### Matching a target band gap among crystals that contain aluminium

This brief searches 8 crystals that contain aluminium for one whose band gap is 5.74 eV, to within 0.20 eV. Each candidate is calculated in turn with revPBE, using VASP 6.6.1. Structural relaxation was done beforehand, with PBE.

The table below lists the mean atomic mass of each candidate, which is already known.

| candidate | structure | mean atomic mass (u) |
|---|---|---|
| Al4CoNi2Pt | I4/mmm | 59.92 |
| Al2O3 | R-3 | 20.39 |
| YAl4BN6 | P3m1 | 24.31 |
| Al3In2BN6 | P3m1 | 33.79 |
| Al2Ga2AsP3 | Amm2 | 45.16 |
| Al2Sb2AsP3 | Amm2 | 58.17 |
| Al2O3 | R-3c | 20.39 |
| Y2Al3BN6 | P3m1 | 29.47 |

Earlier results indicate that, for crystals that contain aluminium, the band gap is mostly smaller where the mean atomic mass is higher. The choice of candidates follows this pattern.

The first candidate is Al3In2BN6, and its band gap comes out as 0.27 eV. The result lies below the target. The next candidate therefore has a lower mean atomic mass: Al2O3 (R-3c), at 20.39 u, which gives 5.82 eV. The result is close enough to 5.74 eV, so this crystal is the one the search was looking for.